Finding the biaxial strain in the plane normal to [111] that gives PbSe (rock salt) a chosen volume per atom

At what biaxial strain in the plane normal to [111] does the volume per atom of PbSe (rock salt) come to 27.06 Å³, within 0.04 Å³? To answer this, we carried out LDA calculations with the unnamed code. Runs could be performed only at -2.5, -2.08, -1.25, 0, +0.42, +0.83 and +2.08 %.

We started at 0 %, which gives 27.55 Å³.

At this point the value is too high. It is known that stretching a crystal usually gives it more volume. Following this, we chose −1.25 %, which gives 27.25 Å³.

Fitting a straight line to the last two points gives an estimate of about −2.04 %. The next run is at the nearest available setting, −2.08 %, and gives 27.04 Å³.

With this, the target of 27.06 Å³ is met within the tolerance, and the search is finished after three runs.